# Searching crystals of three elements for a target Fermi velocity

To find which of 12 crystals of three elements reaches a Fermi velocity of 3.4 ×10⁵ m/s within 0.2 ×10⁵ m/s, the candidates are calculated in turn with vdW-DF-cx in SIESTA. Before these calculations, the structures had been relaxed with a different method, r2SCAN.

The search is guided by the mean atomic mass, which is known for each candidate and listed here.

```
candidate,structure,mean atomic mass (u)
Mo2SiC,R-3m,58.0
Ta2SiGe,Immm,115.7
TiSiN2,R-3m,26.0
PdPtSi,I-4m2,109.9
Zr2SiGe,Immm,70.8
HfTiN2,R-3m,63.6
Ta2SiC,R-3m,100.5
ZrTiN2,R-3m,41.8
Nb2SiC,R-3m,56.5
Ti2SiGe,Immm,49.1
V2SiC,R-3m,35.5
LaInN2,P4/mmm,70.4
```

Previous results for crystals of three elements point to a common trend, in which candidates with a higher mean atomic mass mostly have a higher Fermi velocity. This trend is used to pick the next candidate.

The search begins with V2SiC, which gives 2.8 ×10⁵ m/s.

The last result falls short of the target, so Ti2SiGe is calculated next, with a higher mean atomic mass of 49.1 u. It gives 3.4 ×10⁵ m/s.

With this result inside the tolerance, the crystal is identified, and the workflow stops after two runs.